## Which of the crystals of space group R-3m has the wanted maximum zone-centre phonon frequency without LO shift

We search among 14 crystals of space group R-3m for one with a maximum zone-centre phonon frequency without LO shift of 500 cm⁻¹ within 20 cm⁻¹, computing one candidate after the other with SevenNet-0 in SevenNet. We start from the mean nearest-neighbour distance of the candidates, which earlier calculations provide and the following table shows.

<table>
<tr><th>candidate</th><th>mean nearest-neighbour distance (Å)</th></tr>
<tr><td>AlCu</td><td>2.5987</td></tr>
<tr><td>TiCrC2</td><td>2.0720</td></tr>
<tr><td>Zr2Ti2VN5</td><td>2.1873</td></tr>
<tr><td>Zr3NbO8</td><td>2.1982</td></tr>
<tr><td>Au2O3F</td><td>2.1214</td></tr>
<tr><td>KAsO2</td><td>2.3297</td></tr>
<tr><td>HfNbC2</td><td>2.2772</td></tr>
<tr><td>BaPbBr2F2</td><td>2.9008</td></tr>
<tr><td>Al4AgRhRu2</td><td>2.5599</td></tr>
<tr><td>Nb2Mn3Mo</td><td>2.6213</td></tr>
<tr><td>Ta3Mo2</td><td>2.7651</td></tr>
<tr><td>Ba2IN</td><td>3.0474</td></tr>
<tr><td>In2TeN</td><td>2.6529</td></tr>
<tr><td>InSb</td><td>3.0672</td></tr>
</table>

Earlier results for crystals of space group R-3m show that those with a larger mean nearest-neighbour distance mostly have a lower maximum zone-centre phonon frequency without LO shift. We use this to guide the choice.

The first candidate is Al4AgRhRu2, and its maximum zone-centre phonon frequency without LO shift comes out as 295 cm⁻¹. The value lies below the target, so the next candidate has a smaller mean nearest-neighbour distance: Zr3NbO8 at 2.1982 Å, giving 497 cm⁻¹. The search ends with Zr3NbO8, which gives 497 cm⁻¹ and meets the target of 500 cm⁻¹.